## Adjusting biaxial strain in the (001) plane to reach a target band gap in BaSrZrSnO6 (F-43m)

Target for this search: a band gap of 4.108 eV for BaSrZrSnO6 (F-43m), within 0.020 eV, set by choosing the biaxial strain in the (001) plane. The runs are done with PBE in CP2K. Before these calculations, all structures were relaxed with PBEsol. We can run the calculations at -0.8, 0, +0.8 and +1.6 %, and at no other settings.

The first run, at 0 %, gives 4.406 eV. Since the value is too high and a single run gives no direction, −0.8 % is tried next, with a result of 4.529 eV. Following a linear estimate from the last two results, the target lies near +1.94 %, so the next run is at +1.6 %. It gives 4.114 eV. The search is complete after three runs, since the value meets the tolerance.